### Maximum atomic spin moment across crystals of space group R32: looking for a match

I am searching 9 crystals of space group R32 for a maximum atomic spin moment of 0.73 μB, within 0.09 μB, calculating one candidate at a time with PBE in the unnamed plane-wave code.

Earlier calculations give the following mean nearest-neighbour distances for the candidates:

| candidate | mean nearest-neighbour distance (Å) |
|---|---|
| BaHfTi2O6 | 2.040 |
| TiAl2BiO6 | 1.965 |
| VInO3 | 2.054 |
| Sr3EuSi8 | 2.671 |
| LaTiAl2O6 | 1.968 |
| Zr3Mn3Bi2 | 2.786 |
| SrHfTi2O6 | 2.027 |
| HfTi2PbO6 | 2.037 |
| SrZrTi2O6 | 2.037 |

Previous results for crystals of space group R32 link a larger mean nearest-neighbour distance with a larger maximum atomic spin moment in most cases, and I choose the next candidate with that in mind.

First run: VInO3, with a maximum atomic spin moment of 1.51 μB. The result is above the target, so I picked TiAl2BiO6, with a smaller mean nearest-neighbour distance of 1.965 Å. Result: 0.74 μB. Good enough: this crystal meets the target, and it took two runs.